### Volume per atom as a selection criterion for crystals that contain gallium

The aim is to identify which of 12 crystals that contain gallium has a volume per atom of 11.809 Å³ within 0.400 Å³. Candidates are calculated one after another with SCAN in GPAW 26.7.0. The mean atomic mass of each candidate is already known and is listed in the following table.

| candidate | mean atomic mass (u) |
|---|---|
| GaP (wurtzite) | 50 |
| SrLi2Ga2 (I4/mmm) | 48 |
| AgGaS2 (I-42d) | 60 |
| Li2GaRh (F-43m) | 47 |
| GaN (wurtzite) | 42 |
| GaAs (rock salt) | 72 |
| GaAlAs2 (P-4m2) | 62 |
| LuGa3 (Cu3Au type) | 96 |
| GaAs (wurtzite) | 72 |
| GaAlN2 (P4/mmm) | 31 |
| LiGaS2 (R-3m) | 35 |
| GaBP2 (P3m1) | 36 |

Candidates are selected using a trend found in earlier results for crystals that contain gallium: those with a higher mean atomic mass mostly have a larger volume per atom.

The search starts with GaAlN2, which gives 8.899 Å³.

This result is below the target, so a crystal with a higher mean atomic mass is taken next: GaN, whose mean atomic mass is 42 u. It gives 11.694 Å³.

The search ends here, since this crystal reaches the target of 11.809 Å³ within the tolerance after two runs.